## MgF2 (rutile): the share of Mg replaced by Zn at which a target Young's modulus is reached

The question is at which share of Mg replaced by Zn the Young's modulus of MgF2 (rutile) reaches 104.94 GPa, within 2.00 GPa. It is answered by PBEsol calculations in VASP. No settings other than 0, 25, 50, 75 and 100 % are accessible for the runs.

The first run is made at 100 %, and 96.62 GPa is obtained.

Too low a value was returned by the first run, made at an extreme setting. This left settings on a single side, of which 75 % was taken next. It gave 103.95 GPa.

The target of 104.94 GPa is reached within the tolerance. No further settings were tried.